The search covers 9 crystals of space group P4/mmm, with a target longitudinal speed of sound of 3.69 km/s and a tolerance of 0.20 km/s. The longitudinal speed of sound of one candidate at a time is calculated with MACE-MPA-0+D3(BJ) in MACE 0.3.16. Previously calculated values of mean nearest-neighbour distance are as follows.

| candidate | mean nearest-neighbour distance (Å) |
|---|---|
| KLaHf2O6 | 2.2083 |
| Sr2ZrPbO6 | 2.2643 |
| CaHfAl2O6 | 1.9681 |
| NaAgCl2 | 2.7691 |
| Sr2HfTiO6 | 2.1405 |
| K2PtI4 | 2.9228 |
| CeHfO4 | 2.2401 |
| Na2TaNbO6 | 2.1498 |
| Cs2TaNbO6 | 2.2381 |

Among crystals of space group P4/mmm, those with a larger mean nearest-neighbour distance have mostly had a lower longitudinal speed of sound in earlier results, and the search uses this as a guide.

For Na2TaNbO6, the first candidate, the longitudinal speed of sound comes out as 7.66 km/s.

The value lies above the target, so NaAgCl2, whose mean nearest-neighbour distance is larger at 2.7691 Å, is calculated next. It gives 3.66 km/s.

The search ends here, since this crystal meets the target within the tolerance.